# VBiC2 (P6_3mc): adjusting biaxial strain in the (0001) plane to reach a chosen mean nearest-neighbour distance

We determine the biaxial strain in the (0001) plane for which the mean nearest-neighbour distance of VBiC2 (P6_3mc) equals 2.0030 Å within 0.0010 Å, and we do so by running PBE+D3(BJ) calculations in VASP. For this question, the available settings are -2.4, -1.2, 0, +1.2 and +2.4 %, and we cannot compute any values in between.

We start at −1.2 % and obtain 2.0096 Å. So far the result is too high. We know that stretching a crystal usually moves its atoms apart. This points to −2.4 %, which yields 2.0029 Å. This meets the target of 2.0030 Å within the tolerance, and the search finishes after two runs. Interpolation between the runs places the exact value of 2.0030 Å at about −2.38 %.